We want a crystal among 15 crystals that contain arsenic whose band gap is 1.0 eV to within 0.1 eV. Each candidate is calculated separately with HSE06 in VASP 6.6.1. All structures were taken from an earlier relaxation with r2SCAN.

Known values of mean atomic mass for all candidates:

```
candidate,mean atomic mass (u)
Al2GaInSb3As (Pm),85
AlIn2As2P (Cm),73
Al3Ga2As3P2 (R3m),51
Ga5Sb3As2 (Imm2),86
Ga3AlAs4 (R3m),67
TiRhAs (half-Heusler),75
In5As3N2 (C2),83
Nb2AsP (Cm),73
NaTaAs2 (R-3m),88
Cu3AsSe4 (P-43m),73
Ga7Sb2As4P (R3m),76
CsCd4AsN2 (P4/mmm),86
Al2In2AsP3 (Amm2),56
Zn2Ge2SbAsP2 (P1),67
As2Se3 (Pnma),77
```

In earlier results on crystals that contain arsenic, the band gap was mostly smaller for those with a higher mean atomic mass. This trend guides the choice. We begin with Al2GaInSb3As. Its band gap comes out as 0.7 eV. To raise the value, the next choice has a lower mean atomic mass: In5As3N2, with 83 u, giving 0.0 eV. In5As3N2 goes against the rule of thumb, since its result lies further from the target. The mean atomic mass alone does not decide the outcome. To raise the value, the next choice has a lower mean atomic mass: Ga3AlAs4, with 67 u, giving 1.6 eV. The result lies above the target. A crystal with a higher mean atomic mass comes next, TiRhAs (75 u), and gives 1.7 eV. The rule of thumb fails for TiRhAs, whose result is further from the target. Since the mean atomic mass does not tell the whole story, the search continues. Since the value exceeds the target, we pick As2Se3, with a higher mean atomic mass of 77 u. Its result is 1.0 eV. This is the crystal the search was looking for. It took five runs.